## Finding a crystal with a chosen mean nearest-neighbour distance among crystals that contain technetium

Candidates are calculated one after another until one has a mean nearest-neighbour distance of 1.8278 Å, within 0.0300 Å. The pool holds 12 crystals that contain technetium. The method is PBEsol in VASP. The candidates and their known mean atomic masses are listed below.

```
candidate           mean atomic mass (u)
TiTc (CsCl type)                      72
TcWO6 (P4/mmm)                        47
TcW3 (Pm-3n)                         162
AlTc2 (I4/mmm)                        74
CsGaTc2O6 (P4/mmm)                    49
TcO2 (fluorite)                       43
NiTc (P4/mmm)                         78
OsTcO6 (P4/mmm)                       48
TcO2 (P4_2/mnm)                       43
NaTcO4 (I4_1/a)                       31
RbTcO4 (I4_1/a)                       41
ReTcB4 (C2/m)                         54
```

Earlier results for crystals that contain technetium show a trend. Those with a higher mean atomic mass mostly have a larger mean nearest-neighbour distance. This guides the choice of candidate. The first candidate is TcO2 (P4_2/mnm). Its mean nearest-neighbour distance comes out as 1.9210 Å. The target is lower. Hence NaTcO4 is tried, whose mean atomic mass is lower at 31 u. Its value is 1.8466 Å. The crystal matches the target within the tolerance. No further candidates are needed.